For Sc3InN4 (Pmm2), the question is what biaxial strain in the (001) plane gives a density of 4.450 g/cm³, within 0.005 g/cm³. Runs at different settings were calculated in the unnamed code with PBE. Only a fixed set of settings is available for the runs, namely 0, +1, +2 and +3 %.

The search starts at 0 %, where the result is 4.557 g/cm³.

The current result is too high. From physics it is known that stretching a crystal usually lowers its density. Following this, the next run used +2 % and gave 4.484 g/cm³.

The last two results suggest, using a straight line, that the target lies at about +2.9 %. The run at +3 %, the nearest available setting, gives 4.450 g/cm³.

This meets the target of 4.450 g/cm³ within the tolerance, and the search ends.